For WSeS (P6_3mc), the goal is a density of 9.451 g/cm³, with a tolerance of 0.030 g/cm³. The setting to vary is the biaxial strain in the (0001) plane, and each run is a GFN1-xTB calculation in tblite 0.8.0. The available runs cover -2, -1, 0, +1 and +2 % and nothing in between.

We start at +2 % and obtain 8.882 g/cm³. The value so far is too low. Since stretching a crystal usually lowers its density, the next setting to try is 0 %, which gives 9.188 g/cm³.

A straight line through the last two runs reaches the target at about −1.7 %. The nearest available setting is −2 %, which gives 9.516 g/cm³. The target lies between the results at −2 % and 0 %, so the next run goes to −1 %, between the two. It gives 9.351 g/cm³. Between −2 % and −1 %, neighbours among the available settings, the results bracket the target of 9.451 g/cm³ without either landing inside the tolerance. −2 % comes closest, at 9.516 g/cm³. Linear interpolation places the target at about −1.6 %.